Search for the pressure that brings the product of resistivity and mean free path of Au (fcc) to 8.335 ×10⁻¹⁶ Ω m², within 0.010 ×10⁻¹⁶ Ω m², using PBEsol calculations in SIESTA 5.4.2. Calculations are limited to the settings 0, 2, 4 and 8 GPa.

Starting at 0 GPa gives 8.452 ×10⁻¹⁶ Ω m². An end setting was used first and its value is too high. Only one side is left to search, and 2 GPa comes next, with 8.386 ×10⁻¹⁶ Ω m².

Drawing a straight line through the last two points puts the target near 3.5 GPa. The closest setting on offer is 4 GPa. Result: 8.332 ×10⁻¹⁶ Ω m². This is close enough to 8.335 ×10⁻¹⁶ Ω m², so the search ends here, after three runs.